### Finding the biaxial strain in the (0001) plane that gives Al3In2As5 (R3m) a set density

We want the biaxial strain in the (0001) plane at which the density of Al3In2As5 (R3m) reaches 4.53 g/cm³, within 0.01 g/cm³. LDA calculations in VASP answer this. Only a fixed set of settings is available: 0, +1, +2 and +3 %.

We begin with +1 %. This gives 4.59 g/cm³. Here stretching a crystal usually lowers its density. Our result is too high, so +3 % is the sensible next step. It yields 4.47 g/cm³. The last two runs give a linear estimate of about +2.0 %. We choose +2 %, the closest setting, and find 4.53 g/cm³. Target met: +2 % yields 4.53 g/cm³. This takes three runs.